## The mean nearest-neighbour distance of WB (I4_1/amd) as a function of strain along [110] under uniaxial stress: locating a target value

We look for the strain along [110] under uniaxial stress that brings the mean nearest-neighbour distance of WB (I4_1/amd) to 2.0721 Å, allowing a tolerance of 0.0030 Å. The calculations use r2SCAN in VASP. Calculations are available only at -3, -2, -1 and 0 %, so the answer has to be one of these settings.

We begin at 0 % and obtain 2.1040 Å. At present the result is too high. We know that stretching a crystal usually moves its atoms apart, and this points towards -2 %. That setting gives 2.0778 Å. Moving in the same direction again, to -3 %, gives 2.0646 Å. Neither -3 % nor -2 % gives a result within the tolerance, although 2.0721 Å lies between their results and the two are adjacent settings. The best we can report is -2 %, with 2.0778 Å. A linear estimate places the target near -2.4 %.

The complete sequence of runs is set out in the following table.

| strain (%) | mean nearest-neighbour distance (Å) |
|---|---|
| 0 | 2.1040 |
| -2 | 2.0778 |
| -3 | 2.0646 |